How the volume per atom of ZrHfCo4Si4 (P4/mmm) depends on strain along [110] under uniaxial stress: status of the search

I am looking for the strain along [110] under uniaxial stress at which the volume per atom of ZrHfCo4Si4 (P4/mmm) comes to 13.406 Å³ (within 0.010 Å³), using r2SCAN in VASP 6.6.1. I have set up calculations at 0, +1.2, +2.4 and +3.6 % only. Settings between these values are not possible.

I started at 0 %, which gives 13.159 Å³. The value so far was too low. Since stretching a crystal usually gives it more volume, I moved to +1.2 %, on the side this points to, and obtained 13.245 Å³. A straight line through the last two runs reaches the target at about +3.4 %. The nearest available setting is +3.6 %, which gives 13.411 Å³. This is within the tolerance, so I stopped the search after three runs.